Calculations with PBEsol in GPAW 26.7.0 were made to find at which pressure the density of Ga (Cmce) would come to 6.759 g/cm³, with a tolerance of 0.070 g/cm³. Only the settings 0, 5, 10 and 20 GPa were open to calculation.

A first run was made at 5 GPa. It gave 6.394 g/cm³. So far the result had been too low. It is known that pressure raises the density. The search therefore moved to 10 GPa, and this gave 6.736 g/cm³. The result was therefore close enough to the target of 6.759 g/cm³, and no further runs were made.